We search 11 crystals of four elements for one with a Debye temperature of 281.0 K, allowing 10.0 K either way. Each candidate is calculated on its own, with r2SCAN in the unnamed code. Here is the mean nearest-neighbour distance for each candidate, as found in earlier calculations:

| candidate | mean nearest-neighbour distance (Å) |
|---|---|
| Th2BrN2Cl (P4mm) | 2.6606 |
| Ta2WCN2 (P3m1) | 2.1979 |
| CsRbSnCl6 (F-43m) | 2.7198 |
| CuIrWMo (Pmm2) | 2.6879 |
| YCd4PO4 (P4/mmm) | 2.3207 |
| ScGaIn2O6 (P-6m2) | 2.0324 |
| SrMnTeO6 (P312) | 1.9759 |
| HfNbV2N4 (P-6m2) | 2.1194 |
| TaAlNiRu (P4mm) | 2.5942 |
| AlGaInAs3 (Cm) | 2.4813 |
| Sc2Au2GeSn (P-4m2) | 2.7400 |

Earlier results tell us something useful about crystals of four elements: when the mean nearest-neighbour distance is larger, the Debye temperature is mostly lower. This guides which candidate we pick. We start with AlGaInAs3. Its Debye temperature comes out as 322.2 K. The value is above the target. We move to a larger mean nearest-neighbour distance and pick TaAlNiRu, with 2.5942 Å, which gives 333.6 K. The result for TaAlNiRu moved away from the target, against the rule of thumb. So the mean nearest-neighbour distance does not decide everything here, and we carry on with the search. Since the result is too high, the next candidate should have a larger mean nearest-neighbour distance. We take CuIrWMo (2.6879 Å) and get 368.1 K. CuIrWMo moved us away from the target, which the rule of thumb did not predict. This shows that the mean nearest-neighbour distance is only part of the story. We continue the search. To bring the value down, we go to a crystal with a larger mean nearest-neighbour distance: Sc2Au2GeSn, at 2.7400 Å. This gives 282.6 K. That is the crystal we wanted. The search ends here.